The question was which of 8 bismuth-doped crystals that contain palladium had a change in volume per atom of 3.33 %, within 0.10 %. The change in volume per atom was calculated for one candidate at a time with PBEsol in VASP. The distance to the site's neighbours of each candidate was already known from earlier calculations and is listed below.

| candidate | crystal structure | defect | mean distance to neighbours (Å) |
|---|---|---|---|
| Pd2Si | P-62m | Bi-doped, cell of 27 atoms | 2.6532 |
| K2PdCl4 | P4/mmm | Bi-doped, cell of 28 atoms | 2.6590 |
| LiMnPd2 | Heusler | Bi-doped, cell of 32 atoms | 2.7338 |
| Pd3Sn | Cu3Au type | Bi-doped, cell of 32 atoms | 2.8510 |
| PdTe2 | Pa-3 | Bi-doped, cell of 24 atoms | 2.8365 |
| PdSb | NiAs type | Bi-doped, cell of 32 atoms | 2.8358 |
| PdPtS2 | Pmm2 | Bi-doped, cell of 32 atoms | 2.6664 |
| PdIrGe | P4/nmm | Bi-doped, cell of 24 atoms | 2.6713 |

Earlier results for bismuth-doped crystals that contain palladium showed that those with a larger distance to the site's neighbours mostly had a smaller change in volume per atom, and this guided the choice of candidates. The first candidate was Bi-doped PdTe2, whose change in volume per atom came out as 0.46 %. The result was too low. A candidate with a smaller distance to the site's neighbours was therefore chosen, Bi-doped PdPtS2 at 2.6664 Å, and it gave 3.25 %. It was thus the crystal the search had aimed at, and no further candidates were examined.